We wish to determine the shear strain between [0001] and [1-100] that brings the band gap of Si6SnC7 (R3m) to 0.65 eV, to within 0.01 eV. The calculations are made in Quantum ESPRESSO with PBE. The calculations can be carried out only at the following settings: 0, +2.25, +4.5 and +6.75 %.

The first run, at 0 %, gives 0.73 eV. Since the first run sat at the edge of the available settings and its value was too high, the remaining settings all lie on one side. Of these, +4.5 % is tried next and gives 0.63 eV.

Since the results at 0 % and +4.5 % enclose the target, the next run is at +2.25 %, between the two. The result is 0.68 eV. No available setting gives a result within the tolerance. The neighbouring settings +2.25 % and +4.5 % give results on either side of the target of 0.65 eV, yet both miss it. Of these, +4.5 % comes closest, with 0.63 eV. Interpolating linearly between them, we would expect the target at about +3.6 %.